Calculations with PBEsol in Quantum ESPRESSO 7.5 were used to locate the biaxial strain in the (0001) plane at which the density of VN (NiAs type) came to 6.60 g/cm³, within 0.01 g/cm³. Only the settings -1, -0.5, 0, +0.5 and +1 % were available for the calculations.

At 0 %, the initial run resulted in 6.50 g/cm³.

The value obtained so far was too low. Since stretching a crystal usually lowers its density, the search moved to -0.5 %, which gave 6.55 g/cm³.

A straight line through the last two runs reached the target at about -1.00 %. The nearest available setting, -1 %, gave 6.60 g/cm³.

The result was accordingly accepted as matching the target of 6.60 g/cm³, and the search was stopped.